Which of 9 crystals of space group Im-3m that contain platinum has a volume per atom of 27.713 Å³, within 0.300 Å³? To find out, I calculated the volume per atom for one candidate at a time. I used PET-OMAD-S in UPET.

The mean atomic mass is already known for every candidate. It is listed in the table below.

<table>
<tr><th>candidate</th><th>mean atomic mass (u)</th></tr>
<tr><td>In7Pt3</td><td>138.90</td></tr>
<tr><td>Pt3Sn7</td><td>141.62</td></tr>
<tr><td>Ga7Pt3</td><td>107.33</td></tr>
<tr><td>Zr4Pt7Ge6</td><td>127.43</td></tr>
<tr><td>Al4Ni3Pt</td><td>59.89</td></tr>
<tr><td>Zn7Pt3</td><td>104.29</td></tr>
<tr><td>Cd7Pt3</td><td>137.21</td></tr>
<tr><td>Al4NiPt3</td><td>93.98</td></tr>
<tr><td>Tl4Pt</td><td>202.52</td></tr>
</table>

We use a trend to guide the search. For crystals of space group Im-3m that contain platinum, earlier results link a higher mean atomic mass to a larger volume per atom in most cases.

For the first run, I chose Cd7Pt3. Its calculated volume per atom is 20.597 Å³. This result is too low. So the next candidate should have a higher mean atomic mass. I chose Tl4Pt, with a mean atomic mass of 202.52 u. It gives 27.862 Å³. The target of 27.713 Å³ is met within the tolerance. The search over crystals took two runs.